**A crystal with a target band gap among crystals that contain silicon**

This section asks which of 11 crystals that contain silicon reaches a band gap of 3.25 eV, to within 0.10 eV. Candidates are calculated one by one with r2SCAN in VASP. Earlier calculations provide the mean nearest-neighbour distance of the candidates. The following table summarises them.

| candidate | structure | mean nearest-neighbour distance (Å) |
|---|---|---|
| ZrTi2VSi4 | Pmm2 | 2.56 |
| SiC | zinc blende | 1.89 |
| SiGe2 | I4_1/amd | 2.41 |
| SiGe3O8 | C2 | 1.69 |
| TiTaSi2 | Pmm2 | 2.66 |
| TiTa3Si8 | C222 | 2.53 |
| Si3GeC2 | Cmc2_1 | 1.99 |
| Mo2Si3Ge | Amm2 | 2.60 |
| ZrSi4GeSn2O16 | Fmmm | 1.85 |
| Si22SnC | Amm2 | 2.26 |
| SiSn | Iba2 | 2.48 |

Earlier results for crystals that contain silicon point to a relation between mean nearest-neighbour distance and band gap. A larger mean nearest-neighbour distance mostly comes with a smaller band gap. The search is guided by this relation.

TiTa3Si8 is calculated first. The result is 0.00 eV.

Since the result is too low, ZrSi4GeSn2O16 is chosen next for its smaller mean nearest-neighbour distance of 1.85 Å. It yields 3.23 eV.

The target was 3.25 eV, and this result lies within the tolerance. This crystal is therefore the one that was sought.